We search 10 films that contain gallium for a surface energy of 0.69 J/m², allowing a deviation of 0.05 J/m². The calculations, one candidate at a time, use PET-OMat-S+D3(BJ) in UPET 0.3.1. Earlier calculations already give the mean nearest-neighbour distance for each candidate, as listed in the following table.

| candidate | crystal structure | film | mean nearest-neighbour distance (Å) |
|---|---|---|---|
| GaInBiAs(11-20) | R3m | 6.7 Å | 2.587 |
| Ga2AsP(001) | C2/m | 6.7 Å | 2.356 |
| Al2GaN3(11-20) | P3m1 | 7.8 Å | 1.856 |
| Ga3As2P(010) | Imm2 | 6.0 Å | 2.403 |
| Ga2In3Sb2As3(11-20) | R3m | 8.8 Å | 2.594 |
| GaInAg2Se4(100) | I-4 | 12.0 Å | 2.473 |
| Al2Ga3Sb5(11-20) | R3m | 8.7 Å | 2.660 |
| AlGa4Sb5(11-20) | R3m | 4.4 Å | 2.632 |
| Ga6As5P(010) | Cm | 11.9 Å | 2.414 |
| Ga3Fe(100) | P4_2/mnm | 9.3 Å | 2.403 |

Earlier results for films that contain gallium show that those with a larger mean nearest-neighbour distance mostly have a lower surface energy, and we use this to guide the choice of candidates. We start with GaInBiAs(11-20), whose surface energy comes out as 0.57 J/m². That falls short of the target, so we move to GaInAg2Se4(100), which has a smaller mean nearest-neighbour distance of 2.473 Å. The calculation gives 0.72 J/m². That makes this crystal the one sought, and no further candidates need to be checked.